The minimum direct gap of crystals that contain indium and how to select by it

We want to find, among 10 crystals that contain indium, a crystal with a minimum direct gap of 1.46 eV, allowing 0.07 eV either way. The minimum direct gap is calculated one candidate after another with LDA in VASP. We start from structures that had already been relaxed with r2SCAN. Before any calculation, the mean atomic mass of all candidates is known. It is listed below.

\begin{tabular}{lr}
\hline
candidate & mean atomic mass (u) \\
\hline
AlGa2InP4 (R3m) & 50.6 \\
GaIn2P3 (P3m1) & 65.4 \\
Ba3In2O6 (I4/mmm) & 67.1 \\
YScInN3 (Imm2) & 48.5 \\
GaIn3P4 (P3m1) & 67.3 \\
ScIn3O6 (R3) & 48.5 \\
InGaZnO4 (R3m) & 44.8 \\
Ba2TaInO6 (P4/mmm) & 66.6 \\
ScAl2InO6 (Cm) & 31.0 \\
Ga4In3P7 (R3m) & 60.0 \\
\hline
\end{tabular}

For crystals that contain indium, earlier results indicate that mean atomic mass and minimum direct gap mostly run against each other. A higher mean atomic mass tends to mean a smaller value of minimum direct gap, and we let this steer the search.

Beginning with Ba2TaInO6, we find 1.87 eV. The value lies above the target, so the next candidate should have a higher mean atomic mass. We take GaIn3P4, with 67.3 u, and obtain 0.32 eV. Since the result is too low, we choose Ba3In2O6, whose mean atomic mass of 67.1 u is lower. The calculation gives 1.43 eV. With this result the search ends, since the crystal matches the target of 1.46 eV.